# Adjusting biaxial strain in the (001) plane to reach a target in-plane stress in SiGe (zinc blende)

This entry records a search for the biaxial strain in the (001) plane at which SiGe (zinc blende) has an in-plane stress of 2.4 GPa, to within 0.2 GPa. All runs use PBEsol in VASP. Calculations could be carried out only at the following settings: -1.6, -0.8, +0.8 and +1.6 %.

At -0.8 %, the result was -1.2 GPa. Given that more stretching needs more tensile stress, a value that is too low indicates on which side the next setting should lie. Accordingly, +1.6 % was chosen and gave 2.3 GPa. The result agrees with the target of 2.4 GPa within the tolerance, so no further runs are needed. The search took two runs.